Looking through crystals that contain indium for a target effective electron mass

The question was which of 12 crystals that contain indium comes to an effective electron mass of 0.19 mₑ, within 0.01 mₑ. I calculated the effective electron mass one candidate at a time with PBE+D3(BJ) in ABINIT. For each candidate, the band gap is known from earlier calculations. Here they are:

```
candidate           band gap (eV)
GaInS2 (P-6m2)              0.968
InSbTeSe2 (R3m)             0.306
In2SeS (P-3m1)              0.560
InH4NF4 (I4/mcm)            4.116
AlGaIn4Se3S3 (Cm)           1.296
Ga4In4Se5S3 (P3m1)          0.592
In8Te2Se3S3 (Pm)            0.443
In4Te2SeS (Cm)              0.325
Ga3InS4 (P3m1)              1.267
In3Se2S (Cm)                0.436
In8Se5S3 (P3m1)             0.447
Ga3InSe4 (P3m1)             0.612
```

Among crystals that contain indium, a larger band gap has mostly gone with a larger effective electron mass in earlier results, which helped decide which candidate to try.

For Ga4In4Se5S3, the first one I calculated, the result was 0.12 mₑ.

Being too low, the result pointed to a crystal with a larger band gap. That was Ga3InS4, at 1.267 eV, with a result of 0.18 mₑ.

This is therefore the crystal the search was meant to find, reached after two runs.